## Minimum optical phonon frequency of TaAl3 (I4/mmm) as a function of biaxial strain in the (110) plane

The question is this. At what biaxial strain in the (110) plane does the minimum optical phonon frequency of TaAl3 (I4/mmm) reach 174.83 cm⁻¹, within 0.80 cm⁻¹? We answer it with PBEsol calculations in the unnamed code. Runs are only possible at -3.6, -2.4, -1.2 and 0 %.

To begin, we take 0 %. This yields 162.68 cm⁻¹. Starting at an extreme setting gave a value that was too low. Only one direction is now open. The next run uses -1.2 % and returns 168.80 cm⁻¹.

A linear estimate from the last two points puts the target near -2.4 %. We run at -2.4 %, the closest setting on offer, and get 174.48 cm⁻¹. This is within the tolerance, so the search ends.